**Matching a desired mean nearest-neighbour distance within crystals that contain niobium**

This search goes through 13 crystals that contain niobium to find a mean nearest-neighbour distance of 2.77 Å within 0.03 Å. The calculations use PBE in VASP, one candidate at a time.

For all candidates, the mean atomic mass is known in advance, as listed below.

```
candidate    structure  mean atomic mass (u)
Ta2NbSi9C12       P31m                 35.49
TaNb2Ru9        P4/mmm                106.37
TaNb4C4N          Amm2                 61.46
NbAlRu2         P4/mmm                 80.51
HfNb              Cmmm                135.70
TaNbW2            P2/m                160.38
Hf3Nb3CN5         P3m1                 74.69
NbWMoSi6          I4mm                 60.13
Nb2InC        P6_3/mmc                 78.16
Zr2TiNbO8        P-4m2                 37.60
Nb2C             P-31m                 65.94
Ta2Nb2CN3        P-6m2                 75.22
Li2NbBiO6          R32                 41.18
```

Among crystals that contain niobium, a higher mean atomic mass mostly goes with a larger mean nearest-neighbour distance. This is known from earlier results. We use it to choose the next candidate. For Hf3Nb3CN5, the first candidate, the mean nearest-neighbour distance is 2.23 Å. Too low a result calls for a higher mean atomic mass. The candidate TaNbW2, at 160.38 u, gives 2.80 Å. The crystal therefore meets the target. No further candidates were examined.